### Identifying a candidate with the required ionisation energy among films that contain indium

This section searches 11 films that contain indium for one with an ionisation energy of 5.3 eV within 0.1 eV. Each candidate's ionisation energy is calculated in turn with PBE, using GPAW.

The band gap of each candidate is known from earlier calculations and is listed below.

| candidate | crystal structure | film | band gap (eV) |
|---|---|---|---|
| GaInTeSe(100) | C2 | 8.4 Å | 0.9 |
| ScInN2(11-20) | R-3m | 6.6 Å | 0.4 |
| Sc4InN5(001) | I4/m | 9.1 Å | 1.2 |
| LiInSe2(010) | Pna2_1 | 4.3 Å | 2.2 |
| In2AsP(110) | I-42d | 4.3 Å | 1.7 |
| In2SbAs(11-20) | R3m | 4.5 Å | 1.2 |
| AlInBAs3(11-20) | P3m1 | 5.9 Å | 0.3 |
| AlGaIn2Sb4(010) | Cm | 11.4 Å | 0.6 |
| In3SbAsP(11-20) | P3m1 | 4.4 Å | 1.5 |
| In2AsN(100) | Pmn2_1 | 7.8 Å | 0.7 |
| InCuSeS(010) | Cc | 12.1 Å | 0.5 |

In earlier work on films that contain indium, those with a larger band gap were mostly found to have a higher ionisation energy. Candidates are picked with this in mind.

1. A first calculation, for GaInTeSe(100), returns 4.9 eV.
2. With the value below the target, a candidate with a larger band gap is needed, and Sc4InN5(001) (1.2 eV) gives 3.9 eV.
3. With Sc4InN5(001) the value drifted away from the target instead of approaching it. This indicates that the band gap is not the whole story, and the search continues. Since the result is below the target, LiInSe2(010) is chosen next for its larger band gap of 2.2 eV. Its result is 6.1 eV.
4. Drawing a straight line through the two latest results gives a band gap of about 1.8 eV. In2AsP(110), with 1.7 eV, is the nearest of those remaining and gives 5.3 eV.

The result is within tolerance of the target, which identifies this as the crystal sought.